**Finding the biaxial strain in the (0001) plane at which SiC (wurtzite) reaches a target in-plane stress**

For SiC (wurtzite), the aim is to find the biaxial strain in the (0001) plane at which the in-plane stress comes to 5.16 GPa, within 1.00 GPa, using PBE calculations in Quantum ESPRESSO. Only the settings -2, -1, +1 and +2 % were available for the runs.

Starting at −1 %, the calculation gives −6.11 GPa.

It is known that more stretching needs more tensile stress. With the present value too low, the next run therefore uses +1 %, which yields 5.61 GPa.

With this value inside the tolerance, the search is complete after two runs.

Between the runs, interpolation places exactly 5.16 GPa at about +0.92 %.